Among 11 films that contain lanthanum, the workflow seeks one with a density of states near the Fermi level within 0.020 states/eV per atom of 0.933 states/eV per atom, calculating the density of states near the Fermi level with r2SCAN in the unnamed code for one candidate at a time.

The mean nearest-neighbour distance of every candidate is known from earlier calculations and is listed below.

| candidate | crystal structure | film | mean nearest-neighbour distance (Å) |
|---|---|---|---|
| LaCo2Ge(11-20) | R-3m | 6.1 Å | 2.391 |
| LaTiO3(100) | Pnma | 11.2 Å | 2.049 |
| LaIrGe3(100) | I4mm | 8.9 Å | 2.582 |
| LaScTe(100) | P4/nmm | 6.7 Å | 3.119 |
| LaIrP(110) | I4_1md | 8.7 Å | 2.541 |
| La3InCu6Pd2(110) | – | 7 Å, Pd at the surface | 2.712 |
| La2CoCuO6(11-20) | R-3 | 5.5 Å | 1.941 |
| La2Ni2Sn(100) | P4/mbm | 3.7 Å | 2.510 |
| LaBC(100) | I4mm | 6.0 Å | 1.774 |
| La3Sc2InCu6(110) | – | 7 Å, Sc at the surface | 2.824 |
| LaAlSi2(11-20) | P-3m1 | 10.4 Å | 2.607 |

The choice is guided by earlier results for films that contain lanthanum: a larger mean nearest-neighbour distance there mostly comes with a higher density of states near the Fermi level.

Run 1: LaTiO3(100), giving 0.425 states/eV per atom. Next, with a larger mean nearest-neighbour distance: La3InCu6Pd2(110) (2.712 Å), giving 0.453 states/eV per atom. To raise the result, LaScTe(100) is tried, with a larger mean nearest-neighbour distance of 3.119 Å. It gives 1.143 states/eV per atom. Too high. A candidate with a smaller mean nearest-neighbour distance is next, La3Sc2InCu6(110) (2.824 Å), which gives 0.916 states/eV per atom. This crystal is the one sought, and the search ends.